### Searching crystals of four elements for a given bulk modulus

We're looking among 10 crystals of four elements for one with a bulk modulus of 221.4 GPa, to within 6.0 GPa. We work through them one by one, using PET-OMat-S in UPET.

Earlier calculations give us the volume per atom for each candidate, listed here:

```
candidate	structure	volume per atom (Å³)
ZrTi2TaSi8	C222	14.96
MnCrInCu	P4mm	15.95
CoNiRuSi6	I4mm	13.79
Mn2FeSiC	P4/mmm	10.33
Ti3V3C2N4	C2/m	9.38
LaCoAgSi2	I-4m2	18.03
Al5Sb3AsP	Cm	26.69
GeSn2Te2Se	P-3m1	29.15
SrHfZn6Ge3	P-6	18.46
Sc2Au2GeSn	P-4m2	21.90
```

Looking at earlier results for crystals of four elements, we see that a larger volume per atom usually comes with a lower bulk modulus. That tells us where to look. First up is Al5Sb3AsP: 57.1 GPa. This is too low. A crystal with a smaller volume per atom is next. This is Mn2FeSiC, with a volume per atom of 10.33 Å³. It gives 219.3 GPa. So the search stops here: this crystal is the one, found after two runs.